**Selection of crystals that contain silver by transverse speed of sound**

Among 11 crystals that contain silver, a crystal with a transverse speed of sound of 1.905 km/s within 0.060 km/s is sought. The transverse speed of sound is obtained for one candidate after another from CHGNet 0.3.0 calculations in the chgnet package.

Each candidate is listed below together with its known mean atomic mass.

| candidate | structure | mean atomic mass (u) |
|---|---|---|
| ZnAg3 | Cu3Au type | 97.25 |
| TiAg2MoO6 | P4/mmm | 45.56 |
| Ag3Hg | Cu3Au type | 131.05 |
| AgSn2SbO6 | R3 | 56.30 |
| CdAg | WC type | 110.14 |
| ScAg | CsCl type | 76.41 |
| AlCoAgO3 | Imm2 | 40.30 |
| NaTiAgWO6 | R3 | 45.86 |
| MgAg3 | Cu3Au type | 86.98 |
| Hf2AgSbO6 | R3 | 68.26 |
| Ag3Au | Cu3Au type | 130.15 |

Within crystals that contain silver, earlier results show a lower transverse speed of sound for most of those with a higher mean atomic mass. This serves as a guide in choosing among the candidates. The initial candidate is Ag3Au, which gives 1.206 km/s. Since the result falls short of the target, the next candidate should have a lower mean atomic mass. This is ZnAg3 (97.25 u), which gives 1.268 km/s. To raise the result, the next crystal has a lower mean atomic mass: ScAg, at 76.41 u. Its calculation gives 0.941 km/s. Contrary to the rule of thumb, the result for ScAg is further from the target than before. This shows that the mean atomic mass is not all that matters, and the search goes on. To raise the result, the next crystal has a lower mean atomic mass: AlCoAgO3, at 40.30 u. Its calculation gives 1.913 km/s. The crystal sought has thus been found after four runs.